We search for the biaxial strain in the (001) plane that gives Mg3Zn2Cd3O8 (Pmm2) a minimum direct gap of 1.659 eV within 0.006 eV. The minimum direct gap is calculated with r2SCAN in VASP 6.6.1. Only the settings -3, -1.5, 0, +1.5 and +3 % are available for calculation.

The first run, at 0 %, gives 1.637 eV. The result is below the target. A second run at +1.5 % is needed to find the direction. It gives 1.593 eV. The result moved away from the target. A run on the other side, at −3 %, gives 1.677 eV. The last two runs, joined by a straight line, point to about −2.0 %. The closest available setting, −1.5 %, gives 1.663 eV. The target is met at −1.5 %, with 1.663 eV. In total, four runs were made.

The following table gives every run described above, in the order of execution.

\begin{tabular}{lr}
\hline
strain (\%) & minimum direct gap (eV) \\
\hline
0 & 1.637 \\
1.5 & 1.593 \\
-3 & 1.677 \\
-1.5 & 1.663 \\
\hline
\end{tabular}